This section describes a search among 10 films with (110) faces for a maximum atomic spin moment of 3.30 μB, within a tolerance of 0.06 μB. Each candidate was calculated in turn with PBE as implemented in GPAW.

The following table lists the density of states near the Fermi level of each candidate, taken from earlier calculations.

```
candidate      crystal structure                     film  DOS within 0.2 eV of the Fermi level (states/eV per atom)
AlFe(110)              CsCl type                    6.1 Å                                                       1.25
MnNiAs(110)         half-Heusler                    8.0 Å                                                       0.41
CoNiCu(110)                 I4mm                    8.8 Å                                                       1.05
Co3Ir(110)                Cmc2_1                    8.7 Å                                                       1.25
Fe2W3(110)                     –  11 Å, Fe at the surface                                                       0.87
CoRu2Sn(110)             Heusler                    8.8 Å                                                       1.56
MnAlInCu(110)               P4mm                    4.2 Å                                                       0.65
MnGaCo2(110)             Heusler                    8.1 Å                                                       0.94
FeCoB(110)                  Fmmm                    5.4 Å                                                       0.85
NiCuRu(110)                 I4mm                    7.3 Å                                                       1.31
```

Earlier results for films with (110) faces show that those with a higher density of states near the Fermi level mostly have a smaller maximum atomic spin moment. We use this to guide the choice of candidates.

We started with NiCuRu(110), which gives 0.92 μB.

Since the result is too low, we moved to a lower density of states near the Fermi level and calculated MnNiAs(110) (0.41 states/eV per atom), obtaining 3.75 μB.

Fitting a straight line to the last two results gives a density of states near the Fermi level of about 0.55 states/eV per atom for the target. The next candidate is MnAlInCu(110) (0.65 states/eV per atom), the nearest one remaining, which gives 3.28 μB.

With this result, the crystal is identified after three runs.